Target for Ti2HgN2 (P4mm): a volume per atom of 15.9 Å³, within 0.1 Å³. I vary the pressure and calculate each setting with PET-OMAD-S in UPET 0.3.1. The settings available to me are 0, 5, 10 and 15 GPa, and no others.

I start at 5 GPa, which gives 15.1 Å³. Pressure lowers the volume per atom. With the current value too low, that points me to 0 GPa, and the run there gives 15.9 Å³. The result matches the target of 15.9 Å³ closely enough, so I end the search.